# What strain along [11-20] under uniaxial stress gives CoPdO2 (R-3m) the volume per atom we want?

We want the strain along [11-20] under uniaxial stress at which CoPdO2 (R-3m) has a volume per atom of 10.19 Å³, to within 0.01 Å³, and we find it with PET-OMAD-S calculations in UPET. The choice is limited to the settings that can actually be calculated, namely -1.2, 0, +1.2 and +2.4 %.

At 0 %, the first calculation comes out at 10.06 Å³. Physics gives a clear hint here, since stretching a crystal usually gives it more volume. As the value so far is too low, the next step is +1.2 %, which yields 10.12 Å³. The linear estimate from the last two runs is about +2.6 %. The nearest setting to that is +2.4 %, and the run there gives 10.18 Å³. That is close enough, and the search ends.